The task is to find, among 14 crystals that contain magnesium, a crystal with a band gap of 1.8 eV, within 0.1 eV. The band gap is computed for one candidate after another, using PBEsol in the unnamed plane-wave code. Earlier calculations give the mean nearest-neighbour distance of each candidate. The table below lists these values.

```
candidate           mean nearest-neighbour distance (Å)
SrMgSi (P-6m2)                                   2.9018
Mg2SnO4 (P-3m1)                                  1.9812
Ca2Mg4TeS5 (C2/m)                                2.6594
Mg3Al (Cu3Au type)                               3.0800
Mg6CoNi2 (P2)                                    2.6130
Mg2Cd2Te3S (Cm)                                  2.6385
BaMgAgGe2 (I-4m2)                                2.7958
Mg2Zn2CdO5 (Imm2)                                1.9954
Mg3S2 (R32)                                      2.5456
CaMg3C8 (Immm)                                   1.5847
Mg2SnSe3 (Immm)                                  2.7467
MgSiO3 (Ibam)                                    1.6882
MgTiZnSnO6 (R3)                                  1.9532
MgZnSe2 (P-4m2)                                  2.4928
```

We can use a trend found in earlier results for crystals that contain magnesium. In these crystals, the band gap is mostly smaller where the mean nearest-neighbour distance is larger. That guides our choice.

Step 1: calculate MgTiZnSnO6. The result is 2.8 eV. That value is too high. A larger mean nearest-neighbour distance should help, so we try MgZnSe2 (2.4928 Å). The result is 1.8 eV. The value matches the target within the tolerance. This crystal is the one sought, found after two runs.